We want the strain along [010] under uniaxial stress at which TaNb2VO10 (Pm) has a mean nearest-neighbour distance of 1.8262 Å, give or take 0.0008 Å. The runs below use PBE in CP2K 2026.2. For this one, runs can be done at -2.4, -1.2, 0, +1.2 and +2.4 % and nowhere in between.

At 0 % the result is 1.8282 Å. At this point the result is too high. The physics helps here: stretching a crystal usually moves its atoms apart. So -2.4 % is the sensible next step, and it returns 1.8206 Å. Since -2.4 % and 0 % bracket the target, I tried -1.2 %, which lies between them. That gives 1.8244 Å. Neither -1.2 % nor 0 % is within the tolerance, although the target of 1.8262 Å sits between their results and no setting lies between them. The closest result belongs to -1.2 %: 1.8244 Å. A linear estimate places the target at about -0.6 %.